We screened 15 crystals of space group Cmc2_1 for a band gap of 0.411 eV, within 0.100 eV, by calculating one candidate at a time with PBEsol in GPAW 26.7.0. Values of the formation energy from earlier calculations were available for all candidates and are given below.

```
candidate  formation energy (eV/atom)
WP2                            -0.488
HfGeTe4                        -0.469
Ba2CdAs2                       -0.945
Mg3Se2S                        -1.288
AlIn2As3                       -0.274
ScIn2N3                        -0.580
Pt4Si3Ge                       -0.663
Ba2YInSe5                      -1.645
Rb2Se3                         -0.798
BaPb2Sb2                       -0.384
YInPb2Se5                      -0.893
Pd3PtGe4                       -0.524
Cd3SeS2                        -0.615
La2TiGeO7                      -2.996
ZnCd2Te3                       -0.378
```

Previous results on crystals of space group Cmc2_1 showed the formation energy and the band gap mostly moving in opposite directions, those with a higher formation energy having a smaller band gap. This guided the search. The search started with BaPb2Sb2 and obtained 0.000 eV. Since the value fell short of the target, the next candidate was chosen with a lower formation energy. The calculation for Pt4Si3Ge (-0.663 eV/atom) yielded 0.000 eV. The value lay below the target, and the search moved to a lower formation energy. The candidate Ba2CdAs2, with a formation energy of -0.945 eV/atom, gave 0.418 eV. This crystal was therefore identified as the one sought, and the search ended after three runs.